We have 9 crystals that contain bromine and want the one with a maximum zone-centre phonon frequency without LO shift of 310.77 cm⁻¹, allowing 6.00 cm⁻¹. The maximum zone-centre phonon frequency without LO shift is calculated with LDA in VASP for one candidate at a time.

For each candidate, the bulk modulus is known from earlier calculations, as shown in the table.

| candidate | structure | bulk modulus (GPa) |
|---|---|---|
| CsBa2PBr2 | P-6m2 | 28 |
| CsPbBr2Cl | P4/mmm | 27 |
| Zn2AsBr | P3m1 | 43 |
| Li5Br2Cl3 | R-3m | 38 |
| RbKIBr | R3m | 17 |
| MgSn2Br6 | P-31m | 37 |
| Cs2Sn2Br3Cl3 | Cm | 28 |
| MoAsBr | R3m | 60 |
| CuSbBr4 | P2/m | 35 |

For crystals that contain bromine, a higher bulk modulus mostly goes with a higher maximum zone-centre phonon frequency without LO shift, according to earlier results. This helps us decide which candidate to try. First we calculate RbKIBr and obtain 130.43 cm⁻¹. That is too low, so the next candidate should have a higher bulk modulus: Zn2AsBr, with 43 GPa. It gives 251.96 cm⁻¹. A straight line through the last two results puts the target at a bulk modulus of about 56 GPa. Of the remaining candidates, MoAsBr (60 GPa) comes nearest, and it gives 311.81 cm⁻¹. That is close enough to the target of 310.77 cm⁻¹, so the search ends with this crystal after three runs.